**Which of the crystals that contain sulfur has the wanted maximum zone-centre phonon frequency without LO shift**

The question: which of 12 crystals that contain sulfur has a maximum zone-centre phonon frequency without LO shift of 264.8 cm⁻¹, within 8.0 cm⁻¹? The maximum zone-centre phonon frequency without LO shift is calculated with PBE+D3(BJ) in Quantum ESPRESSO, for one candidate at a time. Below is the volume per atom for each candidate. These values come from earlier calculations.

```
candidate,volume per atom (Å³)
BiSBr (Pnma),26.82
Ga4Se3S (Pm),23.64
InS (C2/m),22.94
SnS2 (I-42d),26.40
Ga2In2Se3S (P3m1),25.98
In4Se3S (Pm),28.43
GaS (P-6m2),21.49
SiS2 (Ibam),23.79
In2SeS (R3m),27.58
Bi2Te2S (R-3m),30.45
GaInSeS (R3m),24.99
Al4Se3S (Pm),23.76
```

We use a rule from earlier results for crystals that contain sulfur. A larger volume per atom usually comes with a lower maximum zone-centre phonon frequency without LO shift. This guides the choice. Al4Se3S comes first. Its maximum zone-centre phonon frequency without LO shift is 469.9 cm⁻¹. That is too high. So we pick a crystal with a larger volume per atom: In4Se3S, whose volume per atom is 28.43 Å³. It gives 269.8 cm⁻¹. The search ends here. This crystal is the one.